**In search of the right biaxial strain in the (0001) plane: the minimum direct gap of K3P (P6_3/mmc)**

The aim here is to find the biaxial strain in the (0001) plane at which K3P (P6_3/mmc) attains a minimum direct gap of 0.546 eV, to within 0.008 eV. The answer comes from calculations with r2SCAN, run in VASP. Within this study, a crystal can be computed at 0, +1.2, +2.4 and +3.6 % only.

The search begins at +1.2 %, where the result is 0.652 eV.

Because the value is above the target and its trend is not yet known, the next run is placed at 0 %. It gives 0.704 eV.

A straight line through the previous two results meets the target at approximately +3.6 %. Running at the nearest available setting, +3.6 %, gives 0.544 eV.

That is close enough to the target of 0.546 eV, so the search stops after three runs.